A crystal with a Young's modulus of 197.3 GPa, within 10.0 GPa, was searched for among 9 crystals that contain iron. To this end, the Young's modulus was computed with UPET, using PET-OMat-S, for one candidate at a time.

Below, the volume per atom known from earlier calculations is tabulated for each of the candidates.

```
candidate	structure	volume per atom (Å³)
Mn2Fe2Co	I4mm	11.26
Nd2Fe3Ru3Si4	P2/m	15.63
Mn2FeCo3P3	Amm2	11.17
InFe3O6	R3	11.21
MnFe3	Pmm2	10.20
FeRu3	Cu3Au type	13.06
FeNiPt	P3m1	13.06
VFeBi	half-Heusler	17.44
Ga2FeS4	P-42m	21.18
```

Candidates were selected with the help of earlier results for crystals that contain iron, which show that a larger volume per atom mostly coincides with a lower Young's modulus.

1. The calculation for Mn2Fe2Co, chosen as the first candidate, yielded 218.5 GPa.
2. This result is too high, so a crystal with a larger volume per atom was chosen next: FeRu3, whose volume per atom is 13.06 Å³. It gave 390.2 GPa.
3. Contrary to expectation, the value obtained for FeRu3 lies further from the target, showing that the volume per atom alone does not govern the outcome. The search was continued. A crystal with a larger volume per atom was required, since the result was too high. For VFeBi, with 17.44 Å³, the calculation yielded 72.2 GPa.
4. Fitting a straight line to the last two results pointed to a volume per atom of about 15.72 Å³. Next was Nd2Fe3Ru3Si4, with 15.63 Å³, the nearest available. Result: 190.7 GPa.

With this value, the crystal sought was found, and no further candidates were examined.